**Finding a target volume per atom for NiB (Cmcm) by varying the pressure**

Here we search for the pressure that gives NiB (Cmcm) a volume per atom of 7.84 Å³, with a tolerance of 0.01 Å³, by running PBEsol calculations in the unnamed plane-wave code. Runs are available at 0, 3, 6, 9 and 12 GPa and at no other settings.

Our starting point is 3 GPa, which gives 7.76 Å³.

The result is too low, and pressure lowers the volume per atom. Following that, we choose 0 GPa for the next run and obtain 7.84 Å³.

With 7.84 Å³ at 0 GPa, the target is met, and the search is done after two runs.